Determination of the thickness of a film with (001) faces that gives Ta2ZnO6 (P4_2/mnm) the required ionisation energy

The aim is to find the thickness of a film with (001) faces at which the ionisation energy of Ta2ZnO6 (P4_2/mnm) reaches 7.609 eV, within 0.030 eV. This is determined by calculations with OFR2 in VASP. The atomic positions and cell parameters were fixed at the result of a preceding relaxation with HSE06. Calculations are available only at the following settings: 4.6, 9.2, 13.7 and 18.3 Å.

Starting at 13.7 Å, the value obtained is 7.146 eV. The result lies below the target. To establish which way the value moves, a further run is made at 4.6 Å. It yields 7.670 eV. The runs at 4.6 Å and 13.7 Å fall on opposite sides of the target. The next run, at 9.2 Å between them, gives 7.605 eV. This value agrees with the target of 7.609 eV within the tolerance, so no further run is required.